The task is to find, among 8 crystals of four elements, one with a density of 5.2 g/cm³ to within 0.2 g/cm³. I run PBEsol in VASP for one candidate after another.

For every candidate, the mean atomic mass is known in advance and given below.

```
candidate,mean atomic mass (u)
La2CuRhSb4 (P-4m2),116.41
Ca2HfMnBi4 (P-4m2),143.69
Y2VAlO7 (Cm),33.43
ScHfGaAu (F-43m),122.53
Al3In3Sb4P2 (P3m1),81.20
KLiH2S2 (P-4m2),18.70
ScAl2GaO6 (R32),26.46
Al3Ga4InSb8 (P1),90.55
```

For crystals of four elements, earlier results link a higher mean atomic mass to a higher density in most cases. I pick candidates with this in mind.

1. I start with La2CuRhSb4, which gives 7.9 g/cm³.
2. Above the target. A crystal with a lower mean atomic mass comes next, Al3In3Sb4P2 with 81.20 u, giving 4.7 g/cm³.
3. A linear estimate from the last two results gives a mean atomic mass of roughly 86.70 u. The closest remaining candidate is Al3Ga4InSb8 (90.55 u), which yields 5.1 g/cm³.

The result lies within the tolerance, so this crystal is the one sought.